### Ionisation energy as the selection criterion among films with (10-10) faces

The aim was to find which of 14 films with (10-10) faces had an ionisation energy of 7.356 eV, within 0.080 eV. The ionisation energy was calculated for one candidate at a time with HSE06@PBE in GPAW. Before these calculations, the structures were relaxed with PBE. The table below records the band gap of each candidate, taken from earlier calculations.

```
candidate             crystal structure                     film  band gap (eV)
BP(10-10)                      wurtzite                   11.1 Å          1.314
AlAs(10-10)                    wurtzite                    3.5 Å          3.111
AlInS3(10-10)                       R-3                    3.7 Å          2.968
MgZn3O4(10-10)                        –  11 Å, Mg at the surface          2.823
Al3Ga3Sb3As2P(10-10)               P31m                   18.8 Å          0.995
MgTe(10-10)                    wurtzite                    8.0 Å          3.241
ZnSe(10-10)                    wurtzite                    7.0 Å          2.751
SiGe(10-10)                        R-3m          6.9 Å, H-capped          2.164
AlN(10-10)                     wurtzite                   13.5 Å          3.932
Cs2BrCl(10-10)                     R-3m                    7.4 Å          4.702
CsTlI2(10-10)                     P-3m1                   18.0 Å          3.552
K2PtF6(10-10)                     P-3m1                   20.4 Å          4.603
GaAs(10-10)                    wurtzite                   14.1 Å          1.243
BN(10-10)                      wurtzite                   15.5 Å          5.301
```

Earlier data on films with (10-10) faces linked a larger band gap with a higher ionisation energy in most cases. This relation, limited to films with (10-10) faces, directed the search. For SiGe(10-10), the first candidate, the result was 5.251 eV. The result lay below the target. The next candidate, BN(10-10), had a larger band gap (5.301 eV) and gave 7.289 eV. This crystal met the target, so the search stopped here.